**Finding the share of Sc replaced by Al at which ScN (rock salt) reaches a target maximum zone-centre vibration frequency**

To locate the share of Sc replaced by Al at which ScN (rock salt) attains a maximum zone-centre vibration frequency of 611.0 cm⁻¹ within 10.0 cm⁻¹, we performed r2SCAN calculations in VASP at several settings. Within the present set of calculations, the setting can take only the values 0, 25, 50, 75 and 100 %, and values in between are not accessible.

We begin at 75 %, where the calculation yields 733.2 cm⁻¹.

The result lies above the target. One run alone does not reveal the direction in which to move, so we try 25 % next and obtain 579.6 cm⁻¹.

With the target between the outcomes at 25 % and 75 %, the search moves to 50 %, a setting between the two, where the result is 654.2 cm⁻¹.

The search ends without a setting that satisfies the tolerance. Settings 25 % and 50 % are neighbours and their results enclose the target of 611.0 cm⁻¹, yet both miss it by more than allowed. Interpolating linearly between them places the target near 36 %, while the closest actual result, 579.6 cm⁻¹, belongs to 25 %.